**Selecting a crystal from crystals that contain indium by its volume per atom**

This search looks among 9 crystals that contain indium for one whose volume per atom equals 10.80 Å³, within 0.50 Å³. Candidates are calculated one after the other with r2SCAN in the unnamed code.

The following table gives the mean atomic mass of every candidate, which is known in advance.

| candidate | mean atomic mass (u) |
|---|---|
| AlIn3P4 (P-43m) | 61.92 |
| In2Ag2S3O (Pm) | 69.69 |
| Zr3HfIn4N8 (I4mm) | 63.97 |
| La2ScInO6 (C2/m) | 53.36 |
| ZrInN2 (P4/nmm) | 58.51 |
| InPO4 (I4_1/amd) | 34.96 |
| In2SbP (P-4m2) | 95.59 |
| In3AsN2 (I-4m2) | 74.57 |
| In2O3 (R-3c) | 55.53 |

Among crystals that contain indium, a higher mean atomic mass has mostly gone with a larger volume per atom in earlier results. This trend guides the choice of candidates.

1. The first candidate is In2O3, with a calculated volume per atom of 12.75 Å³.
2. To bring the value down, the next candidate should have a lower mean atomic mass. The choice is La2ScInO6, at 53.36 u, which gives 13.71 Å³.
3. The calculation for La2ScInO6 did not follow the rule of thumb and moved away from the target. This means the mean atomic mass does not account for everything, and further candidates are tried. Since the value is too high, a candidate with a lower mean atomic mass is chosen next. This is InPO4, whose mean atomic mass is 34.96 u, and its result is 11.01 Å³.

This value matches 10.80 Å³ within the tolerance, so this crystal is the one that was looked for.